### Finding a target ionisation energy among films with (11-20) faces that contain selenium

We search 9 films with (11-20) faces that contain selenium for an ionisation energy of 5.431 eV, within 0.030 eV. Each candidate is calculated in turn with PBEsol in Quantum ESPRESSO.

The following table lists the band gap of the candidates. All values come from earlier calculations.

```
candidate	crystal structure	film	band gap (eV)
SnPbSe2(11-20)	R-3m	4.3 Å	1.215
CdSe(11-20)	wurtzite	8.6 Å	1.547
Cd2HgSeS2(11-20)	P3m1	6.3 Å	1.312
MgZn3Se2S2(11-20)	P3m1	9.8 Å	2.238
In4CdP4Se(11-20)	R3m	6.3 Å	0.657
Cd5Te4Se(11-20)	R3m	4.5 Å	1.930
Mg2Zn3Se2S3(11-20)	R3m	3.9 Å	2.913
Mg2SeS(11-20)	R-3m	7.5 Å	1.516
ZnCd3Se4(11-20)	P3m1	4.2 Å	2.251
```

Earlier results for films with (11-20) faces that contain selenium show that those with a larger band gap mostly have a higher ionisation energy. This guides the choice of candidate.

The first candidate is ZnCd3Se4(11-20). Its ionisation energy comes out at 5.941 eV. The value exceeds the target. A smaller band gap is called for. Mg2SeS(11-20) has 1.516 eV and gives 5.167 eV. From the last two results, a linear estimate gives a band gap of about 1.767 eV. Among the remaining crystals, Cd5Te4Se(11-20) is nearest, at 1.930 eV. The calculation gives 5.427 eV. The crystal matches the target within the tolerance. The search ends.